Locating a crystal with a set maximum zone-centre phonon frequency without LO shift among crystals of space group Imm2

Task: find which of 10 crystals of space group Imm2 has a maximum zone-centre phonon frequency without LO shift of 353.74 cm⁻¹, within 20.00 cm⁻¹. The maximum zone-centre phonon frequency without LO shift is calculated for one candidate at a time with PET-OMat-S in UPET. For each candidate, the bulk modulus from earlier calculations is as follows.

| candidate | bulk modulus (GPa) |
|---|---|
| CoPtRuSi6 | 148.76 |
| Ti3MoCN | 172.43 |
| Eu2MnCrBi4 | 32.78 |
| TiWO4 | 113.59 |
| Hf2VCN2 | 245.02 |
| Lu3PdPt2Bi3 | 88.30 |
| TaNbVC3 | 286.49 |
| CoNiRuGe6 | 116.60 |
| Nb2GeS | 161.90 |
| GaIn4Bi2P3 | 44.35 |

In earlier results for crystals of space group Imm2, bulk moduli and maximum zone-centre phonon frequencies without LO shift mostly moved in the same direction: a higher bulk modulus, a higher maximum zone-centre phonon frequency without LO shift. This trend guides the selection here.

First candidate: TaNbVC3. Calculated maximum zone-centre phonon frequency without LO shift: 677.81 cm⁻¹.

Since the result is above target, Ti3MoCN is chosen for its lower bulk modulus of 172.43 GPa. It gives 684.21 cm⁻¹.

Contrary to the guiding rule, Ti3MoCN is further from the target. Other factors besides bulk modulus are involved, and the search goes on. Since the result is above target, Lu3PdPt2Bi3 is chosen for its lower bulk modulus of 88.30 GPa. It gives 141.83 cm⁻¹.

The last two results, joined by a straight line, point to a bulk modulus of roughly 121.17 GPa. Next: CoNiRuGe6 (116.60 GPa), result 227.47 cm⁻¹.

By a linear estimate the target corresponds to a bulk modulus of about 158.33 GPa. The nearest remaining candidate, Nb2GeS (161.90 GPa), gives 340.51 cm⁻¹.

That matches the target of 353.74 cm⁻¹, so this crystal is the one sought. The search is complete after five runs.